From a pool of 11 crystals that contain palladium, one candidate at a time is calculated with PET-OMat-S in UPET, with the goal of finding an elastic constant C33 of 200 GPa to within 6 GPa. Previously computed values of the formation energy are collected for all candidates in the following table.

| candidate | formation energy (eV/atom) |
|---|---|
| Mn2PdIr (P4/mmm) | −0.17 |
| In4Cu7Pd (P-3m1) | −0.02 |
| EuPd2Ge2 (P4/nmm) | −0.75 |
| MnFe2PdPt2 (P4/mmm) | −0.21 |
| NiAuPd2 (P3m1) | 0.05 |
| InPdSn (P3m1) | −0.29 |
| InPd2Sn (P4/mmm) | −0.44 |
| Fe5Pd4Pt (P4/mmm) | −0.10 |
| SrZrPd2P2 (R3m) | −0.78 |
| Ni9PdPt2 (P4/mmm) | −0.04 |
| Ba2Pd4Bi3P (P4mm) | −0.56 |

Earlier results for crystals that contain palladium indicate that those with a higher formation energy mostly also have a higher elastic constant C33, and this trend guides the choice of candidates.

The initial calculation, for InPd2Sn, returns an elastic constant C33 of 116 GPa. As this falls short of the target, a crystal with a higher formation energy is chosen next: Fe5Pd4Pt, with −0.10 eV/atom, which gives 243 GPa. Joining the two most recent results with a straight line indicates a formation energy of roughly −0.22 eV/atom. MnFe2PdPt2, at −0.21 eV/atom, is the closest remaining choice and returns 237 GPa. As this exceeds the target, a crystal with a lower formation energy is chosen next: InPdSn, with −0.29 eV/atom, which gives 151 GPa. On the basis of the results obtained and the rule guiding the search, the sought crystal is expected to have a formation energy between −0.29 eV/atom and −0.21 eV/atom. None of the remaining untested candidates falls within this interval, and the search therefore ends without a match after four runs. The closest result was obtained for MnFe2PdPt2, at 237 GPa.